Finding the biaxial strain in its plane that gives In4TeS3 (single layer) the band gap we want

This example shows how to search for the biaxial strain in its plane that brings the band gap of In4TeS3 (single layer) to 1.68 eV, within 0.01 eV. Each run is a PBE calculation in VASP. Runs are possible at 0, +1, +2 and +3 %, and at no other settings in between or beyond these.

Starting at +3 %, we obtain 1.64 eV. Because the first run was already at an extreme setting and came out too low, only settings in the other direction remain. We therefore move to +1 %, which gives 1.73 eV. A straight line through the last two runs reaches the target at about +2.1 %. The nearest setting available is +2 %, which gives 1.68 eV. The result is close enough to the target value of 1.68 eV, so no further runs are needed.